## Crystals of space group Cmc2_1: selection by effective electron mass

To identify which of 10 crystals of space group Cmc2_1 had an effective electron mass of 2.128 mₑ within 0.060 mₑ, the candidates were calculated individually with PBEsol in the unnamed code. Previously calculated values of the band gap for the candidates were as follows.

| candidate | band gap (eV) |
|---|---|
| Sr2ZnAsP | 0.53 |
| Ga2InN3 | 1.00 |
| NbAlO4 | 3.00 |
| La2Ti2O7 | 2.81 |
| AlGa2N3 | 2.64 |
| MgZn2Se2S | 1.96 |
| Sr2MgSb2 | 0.76 |
| Al3P2N | 1.81 |
| LuTaO4 | 3.54 |
| MgCd2Se2S | 1.37 |

Among crystals of space group Cmc2_1, a larger band gap had been found mostly to go with a larger effective electron mass in earlier results. The search made use of this trend.

The search began with Sr2MgSb2, which gave an effective electron mass of 0.277 mₑ.

Being too low, the result led to the choice of NbAlO4, a crystal with a larger band gap of 3.00 eV, which yielded 2.168 mₑ.

This result identified the crystal that had been sought, after two runs.